This study searches for the biaxial strain in the (001) plane that brings the volume per atom of CaNi2O4 (I4_1/a) to 11.76 Å³, to within 0.03 Å³, using MACE-MPA-0 calculations in MACE. Only the settings 0, +1.2, +2.4 and +3.6 % were available for the runs.

A first calculation at 0 % returns 11.22 Å³. At this point the result is too low. It is known that stretching a crystal usually gives it more volume. This points the search toward +2.4 %, where the value is 11.57 Å³. A straight line through the last two runs reaches the target at about +3.7 %. The nearest available setting is +3.6 %, which gives 11.74 Å³. That value is close enough to the target of 11.76 Å³, and no further runs are needed.